Crystals of space group P2_1/c screened by band gap

Among 12 crystals of space group P2_1/c, one with a band gap of 0.73 eV, within 0.10 eV, was sought. Each candidate was calculated in turn with LDA in CP2K. The crystal structures had been relaxed with PBEsol before these calculations.

Known values of mean atomic mass for the candidates are listed below.

| candidate | mean atomic mass (u) |
|---|---|
| CsHSO4 | 32.85 |
| YCuSe2 | 77.60 |
| La2ScInO6 | 53.36 |
| TiCo2NiSi2 | 46.77 |
| La2CdSnO6 | 60.49 |
| Sn2P2O7 | 37.40 |
| CsInTe3 | 126.11 |
| MgVBiO5 | 45.53 |
| TiSnPb2O6 | 67.70 |
| CaMgO4 | 21.40 |
| FeAsS | 54.28 |
| Ag2Te | 114.45 |

Earlier results for crystals of space group P2_1/c showed that those with a higher mean atomic mass mostly had a smaller band gap. This guided the choice of candidates.

CaMgO4 was taken as the first candidate. Its band gap was 3.36 eV.

The value exceeded the target, so the search moved to a higher mean atomic mass, taking TiSnPb2O6 (67.70 u). It gave 1.47 eV.

From the last two results, a straight line pointed to a mean atomic mass of about 85.83 u. The remaining crystal closest to this was YCuSe2, with 77.60 u. Its result was 0.80 eV.

The value was within the tolerance, so this crystal was taken as the result of the search.